# Sc3Ga2N5 (I4/mmm): setting the density by share of Ga replaced by Al

The question is which share of Ga replaced by Al brings the density of Sc3Ga2N5 (I4/mmm) to 4.41 g/cm³, within 0.06 g/cm³. Calculations with PBE in the unnamed code answer it. The available settings are 0, 25, 50, 75 and 100 %. No others can be run.

Run one is at 0 %. It gives 5.24 g/cm³. The first setting lay at the edge of the range. The resulting value was too high. The search could only continue in one direction. It continued with 50 %. The value there is 4.69 g/cm³. The linear estimate from the last two runs is about 75 %. The closest setting on offer is 75 %. The result is 4.40 g/cm³. This is close enough to 4.41 g/cm³. The search is complete.